For CoPtO2 (R-3m), we want the pressure at which its volume per atom equals 9.58 Å³ within 0.03 Å³. Runs with PBEsol in VASP settle this. Calculations were possible only at 0, 5, 10 and 15 GPa.

The first run, at 0 GPa, gives 10.09 Å³. The value so far is too high. Since pressure lowers the volume per atom, the next setting should lie on the side that corrects this, so we try 10 GPa, which gives 9.74 Å³. Going by a straight line through the last two runs, the target lies at about 14.6 GPa. So the next run is at 15 GPa, the nearest possible setting, which gives 9.59 Å³. Since the result now agrees with the target within the tolerance, no further runs are needed.